Which of the crystals of space group Pmm2 that contain platinum has the mean nearest-neighbour distance we are after?

In this example we search 11 crystals of space group Pmm2 that contain platinum for one with a mean nearest-neighbour distance of 2.5642 Å, within 0.0100 Å. Each candidate's mean nearest-neighbour distance is calculated in turn with PBE in SIESTA.

Before we start, here is the mean atomic mass of each candidate, which is known in advance.

<table>
<tr><th>candidate</th><th>mean atomic mass (u)</th></tr>
<tr><td>Cd3Pt3Pb2</td><td>167.11</td></tr>
<tr><td>Cd3Pt3Sn2</td><td>144.99</td></tr>
<tr><td>LaPt2SiGe</td><td>125.96</td></tr>
<tr><td>Zn3Ga2Pt3</td><td>115.10</td></tr>
<tr><td>PtRuW2</td><td>165.96</td></tr>
<tr><td>CoNi2Pt</td><td>92.85</td></tr>
<tr><td>AgPtW2</td><td>167.66</td></tr>
<tr><td>PtIrW2</td><td>188.75</td></tr>
<tr><td>FeNi2Pt</td><td>92.08</td></tr>
<tr><td>BaSrAl2Pt2</td><td>111.51</td></tr>
<tr><td>Ni2PtSi</td><td>85.14</td></tr>
</table>

We can use earlier results for crystals of space group Pmm2 that contain platinum here: those with a higher mean atomic mass mostly have a larger mean nearest-neighbour distance, so this guides the choice. The search starts with Ni2PtSi, for which we obtain 2.4406 Å. That is too low, so we pick a crystal with a higher mean atomic mass: Zn3Ga2Pt3, whose mean atomic mass is 115.10 u. It gives 2.6458 Å. Fitting a straight line to the last two results, we expect the target near a mean atomic mass of 103.19 u. We try BaSrAl2Pt2, the nearest remaining candidate at 111.51 u, and get 2.8209 Å. With BaSrAl2Pt2, we have moved away from the target despite the rule of thumb. The mean atomic mass alone does not decide the result, and we carry on searching. We are above the target, so we go to FeNi2Pt, whose mean atomic mass is lower at 92.08 u. This gives 2.5600 Å. The result is near enough to 2.5642 Å, and this crystal is the one we wanted.